Searching among crystals of space group P2/c for a given formation energy

We now seek, among 13 crystals of space group P2/c, a crystal with a formation energy of -2.240 eV/atom, allowing 0.080 eV/atom. The formation energy is obtained with PBEsol in VASP for one candidate after another.

The table below lists the volume per atom of each candidate, as known from earlier calculations.

| candidate | volume per atom (Å³) |
|---|---|
| VInO4 | 10.98 |
| ZnWO4 | 10.97 |
| ZrNbSi4 | 15.25 |
| ZrGeO4 | 12.33 |
| Sc3AlN4 | 10.53 |
| Ti2Si3Ge | 14.22 |
| ZrHfSi4 | 15.97 |
| FeNiB2 | 7.75 |
| NbGeO4 | 10.44 |
| ZnWSe4 | 21.88 |
| TaNbBi2O8 | 15.60 |
| TaNbSb4 | 22.16 |
| Mg2ZnSn2 | 23.31 |

The choice is guided by what earlier results show for crystals of space group P2/c: a larger volume per atom usually comes with a higher formation energy.

The search starts with Mg2ZnSn2. Its formation energy is -0.012 eV/atom. This is too high, so the next candidate should have a smaller volume per atom: VInO4, with a volume per atom of 10.98 Å³. It gives -2.081 eV/atom. Joining the last two results by a straight line, we expect the target at a volume per atom of about 10.03 Å³. Among those left, NbGeO4 (10.44 Å³) is nearest and gives -2.202 eV/atom. This crystal satisfies the search, which ends here after three runs.